Finding the pressure that gives SeC2S2N2 (Pnma) a chosen minimum direct gap

This protocol describes a search for the pressure at which the minimum direct gap of SeC2S2N2 (Pnma) equals 2.32 eV within 0.01 eV. All runs use N12 in VASP. Structural relaxation was done beforehand, with r2SCAN+D3(BJ). In this protocol, the allowed settings are fixed to 0, 0.5, 1 and 1.5 GPa. Intermediate settings cannot be run.

The starting point is 0.5 GPa, with a result of 2.27 eV. Too low. To learn the direction, we make a second run at 0 GPa, which yields 2.32 eV. The target is reached within the tolerance after two runs, and the search is complete.